# Searching among crystals that contain zinc for a prescribed band gap

This section follows a search among 14 crystals that contain zinc for a band gap of 1.39 eV, within 0.09 eV, in which the candidates are calculated one at a time with RPBE in VASP. The geometries on which these values rest were obtained earlier by relaxation with PBE.

The candidates are listed below together with their mean atomic mass, which is known already.

| candidate | mean atomic mass (u) |
|---|---|
| ZnCd2Se2S (Cm) | 80.03 |
| MgZnIN (R3m) | 57.65 |
| MgZnSeS (P3m1) | 50.18 |
| Sr2ZnBi2 (Ibam) | 131.72 |
| Zn3Hg2PbSe6 (Cm) | 106.53 |
| ZnNiSn8 (C222) | 107.38 |
| ZnCdIN (R3m) | 79.67 |
| Zn2SiO4 (I4/mmm) | 31.83 |
| Ca2ZnBi2 (Ibam) | 112.70 |
| ZnS (P6_3mc) | 48.72 |
| Zn3Cd2PbSe6 (Cm) | 91.83 |
| Mg3ZnO4 (Cmmm) | 25.29 |
| Zn2CoMo (P4/mmm) | 71.41 |
| ZnCdHg4Te6 (C2) | 145.48 |

Earlier results for crystals that contain zinc show that those with a higher mean atomic mass mostly have a smaller band gap. This guides the choice among the candidates. We begin with Zn3Hg2PbSe6, for which the calculation gives 1.08 eV. To raise the result, a crystal with a lower mean atomic mass is chosen, namely Zn3Cd2PbSe6 at 91.83 u, and it yields 1.35 eV. This is the crystal that was sought, and the search ends here.